Search for the biaxial strain in the (110) plane that yields a target density in BaSrTi2O6 (P4/mmm)

The biaxial strain in the (110) plane at which the density of BaSrTi2O6 (P4/mmm) reaches 5.72 g/cm³, within 0.01 g/cm³, is determined from rigid-ion Morse calculations performed with LAMMPS. Calculations were restricted to -3, -2, -1 and 0 %.

The search is started at 0 %, where 5.56 g/cm³ is obtained. Because stretching a crystal usually lowers its density and the current value was too low, -1 % was chosen for the next run, giving 5.64 g/cm³. The target is estimated at roughly -2.0 % by a straight line through the last two points. The calculation is performed at the nearest available setting, -2 %, giving 5.72 g/cm³. The target of 5.72 g/cm³ is thus met within the tolerance, and no further runs were required.

A complete list of the runs, in order of execution, is provided in the following table.

```
strain (%)  density (g/cm³)
0                      5.56
-1                     5.64
-2                     5.72
```